## How to screen crystals of space group Pmmm for a target shear modulus

Using PET-OMat-S in UPET, we will calculate the shear modulus of 9 crystals of space group Pmmm one by one until we find one at 31.72 GPa, allowing a deviation of 4.00 GPa.

From earlier calculations we already know the volume per atom of each candidate. The table lists them.

| candidate | volume per atom (Å³) |
|---|---|
| HfAlB4 | 9.3 |
| Mn2CoNi5 | 11.2 |
| Sc4AlInRu2 | 18.9 |
| MnFe2Co3Ni2 | 11.1 |
| Cu3Pt3Si2 | 13.5 |
| TiAlB4 | 8.5 |
| ZrAlB4 | 9.5 |
| Al3GaCu2 | 16.4 |
| Ta3Nb3W2 | 17.6 |

Earlier results for crystals of space group Pmmm show that those with a larger volume per atom mostly have a lower shear modulus. We can use this to guide the choice.

Starting with MnFe2Co3Ni2, the calculation yields 81.45 GPa. Because the result is too high, we choose Cu3Pt3Si2, whose volume per atom of 13.5 Å³ is larger. Its result is 44.93 GPa. The value lies above the target. A crystal with a larger volume per atom is therefore next: Al3GaCu2, whose volume per atom is 16.4 Å³. It gives 39.17 GPa. That is too high, so next is a crystal with a larger volume per atom: Ta3Nb3W2, at 17.6 Å³. It gives 32.26 GPa. Here Ta3Nb3W2 reaches 32.26 GPa and meets the target. In total, four runs were needed.